Matching a wanted volume per atom within crystals that contain hydrogen

This section looks for a volume per atom of 32.246 Å³, within 0.900 Å³, among 9 crystals that contain hydrogen. We compute the volume per atom of each candidate separately, with HSE06 in the unnamed code. The known mean atomic mass of the candidates is as follows.

\begin{tabular}{lr}
\hline
candidate & mean atomic mass (u) \\
\hline
CsH (rock salt) & 67 \\
RbH (rock salt) & 43 \\
NaH (P6\_3/mmc) & 12 \\
CsH (zinc blende) & 67 \\
NaH (rock salt) & 12 \\
MgH2 (rutile) & 9 \\
NaH (zinc blende) & 12 \\
MgH2 (fluorite) & 9 \\
BaHCl (P4/nmm) & 58 \\
\hline
\end{tabular}

Earlier work on crystals that contain hydrogen shows a trend. A higher mean atomic mass mostly comes with a larger volume per atom. The next candidate is chosen with this in mind.

We start with BaHCl. The calculated volume per atom is 23.323 Å³.

This is too low. So a crystal with a higher mean atomic mass is next: CsH (rock salt), with a mean atomic mass of 67 u. It gives 32.401 Å³.

This meets the target of 32.246 Å³, so the search ends here.